**Finding a crystal with a set maximum gap near the Fermi level among point defects in crystals that contain antimony**

Task: among 12 point defects in crystals that contain antimony, find one with a maximum gap near the Fermi level of 0.93 eV ± 0.05 eV. Each candidate is calculated separately with PBEsol in Quantum ESPRESSO 7.5.

Table: distance to the site's neighbours of each candidate, from earlier calculations.

\begin{tabular}{lrrr}
\hline
candidate & crystal structure & defect & mean distance to neighbours (Å) \\
\hline
LiZn3SbO6 & R-3c & Cd-doped, cell of 44 atoms & 2.32 \\
SrMnSbF & P4/nmm & Zn-doped, cell of 32 atoms & 2.85 \\
Ge3Sb2O9 & – & Al-doped, sheet, cell of 28 atoms & 1.76 \\
Sb2TeSe2 & – & 25\% Si, sheet & 2.67 \\
Ti2AlNi2Sb & R3m & Y-doped, cell of 24 atoms & 2.83 \\
Y3Au3Sb4 & I-43d & 16.7\% Hg & 2.96 \\
K2NbSbO6 & P4/mmm & Hf-doped, cell of 40 atoms & 2.06 \\
Al3Ga4SbAs6 & I-4m2 & 16.7\% C & 2.12 \\
Ta3SbO10 & Pmm2 & 5\% F & 2.03 \\
TiCoSb & half-Heusler & Pb-doped, cell of 24 atoms & 2.58 \\
Na3SbO3 & I-43m & P-doped, cell of 28 atoms & 2.43 \\
Al3SbAs2 & P3m1 & P-doped, cell of 24 atoms & 2.39 \\
\hline
\end{tabular}

Guide for the choice: in earlier results for point defects in crystals that contain antimony, the maximum gap near the Fermi level was mostly smaller where the distance to the site's neighbours was larger.

First run: Al-doped Ge3Sb2O9, giving 3.74 eV.

Since that is too high, Zn-doped SrMnSbF, with a larger distance to the site's neighbours of 2.85 Å, is next. Result: 0.31 eV.

Linear estimate: distance to the site's neighbours ≈ 2.65 Å. Closest remaining candidate: Sb2TeSe2 with 25% Si, at 2.67 Å. Result: 0.31 eV.

Below the target. Next is P-doped Na3SbO3, whose distance to the site's neighbours is smaller at 2.43 Å, with a result of 1.46 eV.

A straight line through the last two results gives a target distance to the site's neighbours of about 2.54 Å. Pb-doped TiCoSb, at 2.58 Å, is the closest one left and yields 0.96 eV.

This is the crystal that was looked for. Total: five runs.